# Looking for a target mean nearest-neighbour distance among crystals of two elements

So we have 12 crystals of two elements to pick from. Target mean nearest-neighbour distance: 2.2290 Å, tolerance 0.0300 Å. Calculations are SevenNet-l3i5+D3(BJ) in SevenNet, one crystal at a time.

Here's the mean atomic mass of each candidate. That part is known already.

| candidate | structure | mean atomic mass (u) |
|---|---|---|
| InSe | C2/m | 96.9 |
| CdI2 | P3m1 | 122.1 |
| In2O3 | Pbcn | 55.5 |
| ZrO2 | fluorite | 41.1 |
| SnTe2 | I-42d | 124.6 |
| TiO2 | P4_2/mnm | 26.6 |
| WS2 | R3m | 82.7 |
| SiSn | Pmma | 73.4 |
| CaF2 | fluorite | 26.0 |
| Ge3N4 | I-43d | 39.1 |
| Bi2O3 | Fd-3m | 93.2 |
| ZrF4 | Ccce | 33.4 |

We look at earlier results for crystals of two elements. Those with a higher mean atomic mass mostly show a larger mean nearest-neighbour distance. So we choose with that in mind.

First candidate: ZrF4. Result: 2.1356 Å.

Below target. Next is ZrO2, whose mean atomic mass is higher, at 41.1 u. We get 2.2175 Å.

So this is the crystal we were looking for.